# Matching a required band gap within a set of crystals that contain nitrogen

Aim: among 10 crystals that contain nitrogen, find one with a band gap of 1.58 eV (tolerance 0.06 eV). Each candidate is calculated in turn with PBE, using CP2K 2026.2. Structures were relaxed beforehand with r2SCAN.

Candidates with their known mean atomic mass:

| candidate | structure | mean atomic mass (u) |
|---|---|---|
| HfNb2N3 | P2/m | 68 |
| Zr3Si3N8 | C2 | 34 |
| Sc2InN3 | P4/mmm | 41 |
| YSc2Al3N6 | Amm2 | 29 |
| Sc2AlIn3N6 | Fmmm | 45 |
| KCSN | Pbcm | 24 |
| ZrHfTi2N4 | I-4m2 | 53 |
| ZrHfCN | C2/m | 74 |
| ZrHfCN | R3m | 74 |
| Hf5N5O2 | C2/m | 83 |

Earlier results for crystals that contain nitrogen show that those with a higher mean atomic mass mostly have a smaller band gap. Used this to choose the next candidate. First candidate: ZrHfCN (C2/m), band gap 0.00 eV. Result below target. Next candidate Sc2AlIn3N6, whose mean atomic mass of 45 u is lower. It gives 0.80 eV. The value is too low, so the next pick has a lower mean atomic mass. Zr3Si3N8, with 34 u, gives 1.57 eV. Match found: this is the crystal that was looked for. Search closed.